Determination of the strain along [100] under uniaxial stress at which Al2Ga3As5 (I-4m2) attains a prescribed density

This problem asks for the strain along [100] under uniaxial stress that brings the density of Al2Ga3As5 (I-4m2) to 4.68 g/cm³, within 0.01 g/cm³. Each run is an r2SCAN calculation in VASP. A run may be performed at each of the settings -1.5, 0, +1.5 and +3 %, but at no other setting.

The first run, at 0 %, gives 4.64 g/cm³.

It is known that stretching a crystal usually lowers its density. As the value so far is too low, the next setting lies on the side this indicates, and the run at -1.5 % gives 4.68 g/cm³.

This lies within the tolerance of the target value, and no further runs are needed.